### Finding the share of Pt replaced by Ag that gives AuPt3 (Cmmm) a chosen density of states near the Fermi level

The task here is to find the share of Pt replaced by Ag that brings the density of states near the Fermi level of AuPt3 (Cmmm) to 0.84 states/eV per atom, with a tolerance of 0.01 states/eV per atom. The answer comes from calculations with PBEsol using VASP. Calculations are available only at the following settings: 0, 4.17, 8.33 and 16.67 %.

A first run at 8.33 % yields 1.01 states/eV per atom.

Too high, then. One result alone does not show the direction, so the next run is at 16.67 %. The result is 0.84 states/eV per atom. With this, the target of 0.84 states/eV per atom is met within the tolerance, and the search is complete.